Among 9 crystals of three elements, a crystal with a band gap of 1.0 eV is sought, with a tolerance of 0.2 eV. Each candidate is calculated in turn, using G0W0@PBE in VASP. The geometries used here come from an earlier relaxation with PBEsol.

Each candidate's mean atomic mass is already available. The values are given below.

```json
[
  {"candidate": "MgZnO2", "structure": "R3m", "mean atomic mass (u)": 30.42},
  {"candidate": "Ca2PI", "structure": "P3m1", "mean atomic mass (u)": 59.51},
  {"candidate": "Ti2N2O", "structure": "Cmc2_1", "mean atomic mass (u)": 27.95},
  {"candidate": "SrMg2Bi2", "structure": "P-3m1", "mean atomic mass (u)": 110.84},
  {"candidate": "Li3ICl2", "structure": "I4/mmm", "mean atomic mass (u)": 36.44},
  {"candidate": "TiSeS", "structure": "I2_12_12_1", "mean atomic mass (u)": 52.97},
  {"candidate": "Cu3AuO2", "structure": "R-3m", "mean atomic mass (u)": 69.93},
  {"candidate": "SrMg2As2", "structure": "P-3m1", "mean atomic mass (u)": 57.21},
  {"candidate": "TiGeO4", "structure": "F-43m", "mean atomic mass (u)": 30.75}
]
```

For crystals of three elements, earlier results link mean atomic mass and band gap. Those with a higher mean atomic mass mostly have a smaller band gap. This relation guides the choice.

Beginning with Ti2N2O, the calculated band gap is 3.5 eV.

Since the result lies above the target, a crystal with a higher mean atomic mass is taken next: SrMg2As2, at 57.21 u, which gives 1.9 eV.

A straight line through the last two points indicates a mean atomic mass of about 73.67 u, and Cu3AuO2, whose mean atomic mass of 69.93 u is the nearest among the rest, returns 0.9 eV.

This crystal is therefore the one that was sought.